Matching a wanted band gap within crystals that contain sulfur

Among 15 crystals that contain sulfur, we seek one whose band gap equals 0.618 eV within 0.100 eV, evaluating the candidates one after another with HSE06 in VASP. All structures had previously been relaxed with PBE, a different method from the one used for the properties.

The following table collects the mean atomic mass, which is known in advance for all candidates.

```
candidate,mean atomic mass (u)
La4S3N2 (Pnnm),75.54
Mg5Se2S3 (R3m),37.56
Sn2Pb3S5 (C2/m),101.93
NaInSO (Pmm2),46.47
Zr2HfGeS8 (P-4m2),57.50
HfS (WC type),105.28
Zr2TiSnS8 (C2/c),50.46
LaGdSO2 (P3m1),72.04
Hf2Si2SeS (P4mm),87.36
Mg2ZrTiS6 (R3),38.01
Zn3CdSeS3 (Amm2),60.46
RbLiSO (P3m1),35.12
GaAgSeS (Cc),72.16
Ba3WS6 (Fm-3m),78.82
Cr4AlCuS8 (F-43m),39.64
```

Previous results for crystals that contain sulfur suggest that their band gap mostly falls as the mean atomic mass rises, being smaller where the mean atomic mass is higher. This relation guided which candidates were tried. We begin with RbLiSO, which gives 2.046 eV. Since the result lies above the target, we turn to a crystal with a higher mean atomic mass, namely Zn3CdSeS3 (60.46 u), which yields 2.085 eV. The result for Zn3CdSeS3 moved away from the target, against the rule of thumb, so the mean atomic mass is not all that counts. The search continues. To bring the result down, we choose a crystal with a higher mean atomic mass, Hf2Si2SeS at 87.36 u, which gives 0.000 eV. Following a linear estimate of about 79.39 u for the mean atomic mass, we choose Ba3WS6, the closest remaining candidate at 78.82 u, and obtain 0.662 eV. That places it within the tolerance, and the search concludes after four runs.